We search 13 crystals of space group R-3m for an elastic constant C33 of 234 GPa, within 10 GPa, calculating one candidate at a time with PET-OMat-S in UPET. The next table collects the mean nearest-neighbour distance for each candidate, as found in earlier calculations.

```
candidate   mean nearest-neighbour distance (Å)
TiNbAl2                                   2.873
Pb2TeS                                    3.095
AuAsO2                                    2.096
Al2Ni2Ag                                  2.509
RbBiTe2                                   3.320
Rb2Na2PCl                                 2.968
TaCrN2                                    2.106
Ag6Au7                                    2.804
Ru3Sn2                                    2.736
LaMg2Pd9                                  2.758
In2FeCu4Mo                                2.636
TiTa2Nb2N5                                2.187
CrFeIr4Ge2                                2.548
```

Earlier results for crystals of space group R-3m show that those with a larger mean nearest-neighbour distance mostly have a lower elastic constant C33. We use this to guide the choice.

Our first choice, TiTa2Nb2N5, yields 350 GPa. Too high. A larger mean nearest-neighbour distance should help, so we try In2FeCu4Mo (2.636 Å) and get 209 GPa. A straight line through the last two results puts the target at a mean nearest-neighbour distance of about 2.556 Å. Of the candidates left, CrFeIr4Ge2 comes nearest (2.548 Å), and it gives 192 GPa. CrFeIr4Ge2 goes the wrong way. The rule of thumb fails here, and other factors besides the mean nearest-neighbour distance matter. We need a higher value, so we choose Al2Ni2Ag, with a smaller mean nearest-neighbour distance of 2.509 Å. Its result is 234 GPa. So this is the crystal we want. The search takes four runs in total.